Finding a crystal with a chosen Debye temperature among crystals of space group P-62m

This section searches 10 crystals of space group P-62m for one with a Debye temperature of 490.58 K. A deviation of 10.00 K is allowed. Each candidate is calculated separately with PET-OMat-S in UPET. The mean atomic mass is already known for every candidate. It is listed in the table below.

<table>
<tr><th>candidate</th><th>mean atomic mass (u)</th></tr>
<tr><td>Hf5TiTe6</td><td>142.2</td></tr>
<tr><td>YZnSi</td><td>60.8</td></tr>
<tr><td>NiRu2</td><td>86.9</td></tr>
<tr><td>Co3W3SiGe2</td><td>100.2</td></tr>
<tr><td>CoWGe</td><td>105.1</td></tr>
<tr><td>TaNb5N6</td><td>60.8</td></tr>
<tr><td>NbMnB</td><td>52.9</td></tr>
<tr><td>Hf2NbMo3N6</td><td>68.5</td></tr>
<tr><td>Sc3Al3Ga2Ru</td><td>50.7</td></tr>
<tr><td>Zr3Ta3NiGe2</td><td>113.4</td></tr>
</table>

Among crystals of space group P-62m, a higher mean atomic mass mostly goes with a lower Debye temperature. This is known from earlier results. It helps us choose the next candidate.

1. The search begins with Zr3Ta3NiGe2. Its Debye temperature is 331.74 K.
2. Since the value is too low, the search moves to a lower mean atomic mass. The next candidate is Hf2NbMo3N6, with 68.5 u. It gives 629.95 K.
3. From the last two results, a straight line points to a mean atomic mass near 89.5 u. Among those left, NiRu2 has the closest value, 86.9 u. The calculation gives 458.71 K.

After three runs, no matching crystal was found. The search rule and the earlier results set the expected mean atomic mass between 68.5 u and 86.9 u. However, no untried candidate has a mean atomic mass in this interval. The nearest result belongs to NiRu2, with a value of 458.71 K.